At which thickness of a film with (111) faces would the ionisation energy of Li2S (antifluorite) come to 4.595 eV, within 0.005 eV? This was determined by PBEsol calculations in GPAW. The set of settings at which runs could be made was restricted to 6.6, 9.9, 13.1 and 16.4 Å.

The first run, at 16.4 Å, gave 4.578 eV. A value that was too low came from the first run, which had used the setting at the end of the range. The search therefore continued with 13.1 Å on the only side left, and this run gave 4.594 eV. This was within the tolerance of the target, and the search ended after two runs.